### Tuning the band gap of Cd4HgSe4S (R3m) by share of Cd replaced by Mg

This search determines the share of Cd replaced by Mg that gives Cd4HgSe4S (R3m) a band gap of 0.411 eV within 0.020 eV. Each run is a PBEsol calculation in GPAW 26.7.0. Results can be obtained for 37.5, 50, 75 and 100 %, and for no setting in between or beyond.

The initial run is at 100 %. It gives 0.842 eV. The first run used the setting at one end of the range. Its value was too high. Only settings on one side are left, so 50 % is next. It gives 0.490 eV.

The last two runs define a straight line that meets the target at about 39 %. Running at the nearest available setting, 37.5 %, gives 0.401 eV. The result lies close enough to the target of 0.411 eV, so no further run is needed.